Searching films that contain selenium for a target minimum direct gap

Our task is to find, among 16 films that contain selenium, a crystal with a minimum direct gap of 0.58 eV, within 0.06 eV. Each candidate gets its own PBE calculation in Quantum ESPRESSO.

We know the mean nearest-neighbour distance of every candidate from earlier calculations. The table shows them.

| candidate | crystal structure | film | mean nearest-neighbour distance (Å) |
|---|---|---|---|
| Zn3Se2S(11-20) | P3m1 | 8.0 Å | 2.3665 |
| Cd5Te2Se2S(11-20) | R3m | 8.9 Å | 2.6401 |
| Zn5TeSe2S2(100) | I-4m2 | 8.1 Å | 2.3939 |
| CdPbSeS(11-20) | P3m1 | 6.1 Å | 2.6264 |
| Cd2TeSe(11-20) | P3m1 | 9.1 Å | 2.6850 |
| In2Se3(100) | Imm2 | 10.4 Å | 2.5597 |
| ZnCdSe2(11-20) | P3m1 | 4.2 Å | 2.4549 |
| MgZn4Se4S(11-20) | R3m | 8.1 Å | 2.4062 |
| Cd4Te3Se(11-20) | R3m | 4.6 Å | 2.7241 |
| KIn2AgSe2(11-20) | P-3m1 | 8.1 Å | 2.7872 |
| SnPb2Se2S(11-20) | P3m1 | 6.5 Å | 2.6981 |
| ZnHg2Se2S(010) | Cm | 4.2 Å | 2.4138 |
| Li3PSe2S2(110) | Fmm2 | 11.6 Å | 2.2490 |
| Cd3Se2S(100) | I-4m2 | 4.3 Å | 2.5430 |
| AlInCu2Se4(11-20) | P-3m1 | 7.9 Å | 2.3752 |
| ZnCd2SeS2(11-20) | P3m1 | 4.1 Å | 2.4038 |

If we look at earlier results for films that contain selenium, a larger mean nearest-neighbour distance mostly comes with a smaller minimum direct gap. We choose the next candidate with that in mind.

We begin with ZnCd2SeS2(11-20) and get 2.14 eV.

That is too high, so we pick a crystal with a larger mean nearest-neighbour distance: Cd4Te3Se(11-20), at 2.7241 Å, which gives 1.89 eV.

That lands too high. We choose KIn2AgSe2(11-20), which has a larger mean nearest-neighbour distance of 2.7872 Å, and get 0.61 eV.

That matches what we want, so this crystal is our answer.